## Screening point defects in crystals that contain sulfur for a target change in volume per atom

Search among 12 point defects in crystals that contain sulfur for a change in volume per atom of -0.97 % (tolerance 0.20 %). Each candidate run separately, r2SCAN+D3(BJ) in VASP 6.6.1.

From earlier calculations, distance to the site's neighbours is already available for each candidate:

```
candidate  crystal structure                      defect  mean distance to neighbours (Å)
TiSnTe2S2               P3m1   P-doped, cell of 24 atoms                           2.5478
HfNbS4                 P-3m1                     6.25% N                           2.0351
Mo2Se3S                 P3m1                    16.7% As                           2.5402
HfSnSeS3                P3m1  Cl-doped, cell of 24 atoms                           2.6548
HgS                   P3_221   P-doped, cell of 24 atoms                           2.4054
WMoS4                     Cm  Se-doped, cell of 36 atoms                           2.5250
NbMo3S8                 Pmm2                     12.5% P                           2.4030
TiMoSeS3                P3m1  Bi-doped, cell of 24 atoms                           2.7252
Hf2Se3S                 P3m1   V-doped, cell of 24 atoms                           2.5173
TaS2               CdI2 type                    11.1% Bi                           2.6595
WMo3Se5S3               P3m1   P-doped, cell of 36 atoms                           2.4028
Zr2TiVS8               P-3m1  As-doped, cell of 36 atoms                           2.5627
```

Earlier results for point defects in crystals that contain sulfur show that a larger distance to the site's neighbours mostly goes with a larger change in volume per atom. This guides the choice of candidates here. Start with Cl-doped HfSnSeS3: -0.53 %. Too high, so the search moves to a smaller distance to the site's neighbours. As-doped Zr2TiVS8, with 2.5627 Å, gives -0.61 %. Above target, so smaller distance to the site's neighbours next: Mo2Se3S with 16.7% As, distance to the site's neighbours 2.5402 Å, gives -0.87 %. Accepted as the crystal looked for. Total: three runs.